Setting the density of Mg4ReN4 (P-43m) through the choice of biaxial strain in the (001) plane

Target: a density of 5.2 g/cm³ for Mg4ReN4 (P-43m), give or take 0.1 g/cm³. The setting to find is the biaxial strain in the (001) plane. Calculations are done with MACE-MPA-0 in MACE. The available settings are -3, -1.5, 0, +1.5 and +3 %. There are no runs at any other setting.

Starting point: 0 %, which gives 4.9 g/cm³. The value so far is too low. Since stretching a crystal usually lowers its density, the next setting to try is -1.5 %, on the side that this points to. It gives 5.0 g/cm³.

Draw a straight line through the last two points: it hits the target near -4.5 %. We take -3 %, the closest setting, and get 5.2 g/cm³. At -3 % the result is 5.2 g/cm³, within the tolerance. Done after three runs.